# Which of the single layers that contain sulfur has the wanted electron affinity

Our search covers 14 single layers that contain sulfur. The target is an electron affinity of 5.2 eV with a tolerance of 0.1 eV. Each step is one calculation with r2SCAN in VASP. Before these calculations, each structure had been relaxed with PBE.

For every candidate, the band gap is already known from earlier calculations. Here they are.

```
candidate      band gap (eV)
CoSBr                    0.2
Ti2Se3S                  0.8
In3Se2S                  1.9
Al3Se2S                  2.3
Bi2Sb2Te3SeS2            0.9
Sn2Se3S                  1.1
Hf6TeSe10S               0.8
ZrSnS4                   0.6
TiSeS                    0.6
NbReWS6                  1.4
ZrTiPtS6                 1.2
ZrTiSnS6                 0.8
MgSbS3                   1.8
Ga3Se2S                  2.4
```

In earlier results for single layers that contain sulfur, crystals with a larger band gap mostly show a smaller electron affinity. The choice of candidate follows this trend. We start the search with Ti2Se3S and obtain 5.7 eV. We are above the target, so the next crystal should have a larger band gap. ZrTiPtS6 fits, with 1.2 eV, and gives 5.3 eV. That value is near enough to the target, and we stop here with this crystal.